This page tracks a search for the pressure that brings the maximum zone-centre phonon frequency without LO shift of HfSnSe2S2 (P3m1) to 321.18 cm⁻¹ within 0.90 cm⁻¹, with each run done in CP2K at the optB88-vdW level. The settings open to us are 0, 1, 2 and 4 GPa, and no runs are possible in between.

The search begins at 4 GPa, where the value is 331.85 cm⁻¹.
The first run used the setting at the very end of the range, and its result came out too high. That leaves only the settings on one side of it, so the next run used 1 GPa, which gave 318.69 cm⁻¹.
Drawing a straight line through the last two results puts the target near 1.6 GPa, so we run at 2 GPa, the closest setting available, and get 323.25 cm⁻¹.
Between the neighbouring settings 1 GPa and 2 GPa the result passes the target of 321.18 cm⁻¹, yet neither of them lands within the tolerance. The closest we can get is 2 GPa, which gives 323.25 cm⁻¹. A linear estimate between the two places the target at about 1.5 GPa.